## Selection of a crystal by change in volume per atom from point defects in crystals that contain tellurium

We sought, among 14 point defects in crystals that contain tellurium, a crystal with a change in volume per atom of -0.47 % to within 0.10 %. Candidates were calculated one after another with LDA using CP2K. Values of the distance to the site's neighbours from earlier calculations are collected for all candidates in the following table.

```
candidate   crystal structure                                            defect  mean distance to neighbours (Å)
Sb2Te2Se                 R-3m   12.5% P, +2% biaxial strain in the (0001) plane                           2.6659
As2Te3                   R-3m                        Bi-doped, cell of 35 atoms                           2.9283
Sn3Te2Se                P-3m1                        As-doped, cell of 24 atoms                           2.8923
Mo2TeSeS2                P3m1                        As-doped, cell of 24 atoms                           2.5283
HgTe              zinc blende                        As-doped, cell of 32 atoms                           2.5487
Sb2Te3                   R-3m  8.33% Bi, +3% biaxial strain in the (0001) plane                           3.0635
GaInTe2                  P3m1                                          5.56% Br                           2.8240
Ge4Sb2Te7                R-3m                        Cl-doped, cell of 52 atoms                           2.9841
PbSb2Te4                 R-3m                        Br-doped, cell of 28 atoms                           3.0423
Ge2Sb2Te5               P-3m1                        Sn-doped, cell of 36 atoms                           3.0745
SnPb2TeSe2               C2/m                        Ga-doped, cell of 30 atoms                           2.9398
VMo3Te6S2                Pmm2                                          16.7% Bi                           2.8601
ZnCu2SiTe4              I-42m                         S-doped, cell of 32 atoms                           2.2847
SnPbTeS                   R3m                        Bi-doped, cell of 28 atoms                           3.0036
```

The choice of candidates was guided by earlier results for point defects in crystals that contain tellurium, in which a larger distance to the site's neighbours mostly goes with a larger change in volume per atom.

The search started with GaInTe2 with 5.56% Br, whose change in volume per atom comes out as -0.71 %. The value lies below the target. The next candidate, As-doped Sn3Te2Se, has a larger distance to the site's neighbours of 2.8923 Å and gives -1.07 %. The outcome for As-doped Sn3Te2Se does not follow the rule of thumb, suggesting that the distance to the site's neighbours accounts for only part of the variation. With the value below the target, the search moved to Br-doped PbSb2Te4, a crystal with a larger distance to the site's neighbours (3.0423 Å), which gives 0.23 %. Linear estimation from the two most recent results points to a distance to the site's neighbours of about 2.9615 Å. Among the remaining crystals, Ga-doped SnPb2TeSe2, with 2.9398 Å, is closest and gave -0.80 %. Fitting a straight line to the last two points, the target corresponds to a distance to the site's neighbours near 2.9726 Å. Cl-doped Ge4Sb2Te7, at 2.9841 Å, is the nearest candidate left and yields -0.44 %. With the tolerance met, this crystal is identified as the one sought.